### Finding the pressure at which Ge4TeSe3 (R3m) reaches a target mean nearest-neighbour distance

The mean nearest-neighbour distance of Ge4TeSe3 (R3m) depends on the pressure. Using MS2 in GPAW, we search for the setting that brings it to 2.654 Å, within 0.001 Å. Each run must use one of the following settings: 0, 2, 4 and 8 GPa.

The first run, at 2 GPa, gives 2.666 Å. It is known that pressure usually brings the atoms closer together. With the present value too high, the search therefore continues with 4 GPa, and the result is 2.664 Å. The last step went in the right direction but not far enough, so the next run is made further on, at 8 GPa. It gives 2.654 Å. This result lies within the tolerance of the target, and the search ends here.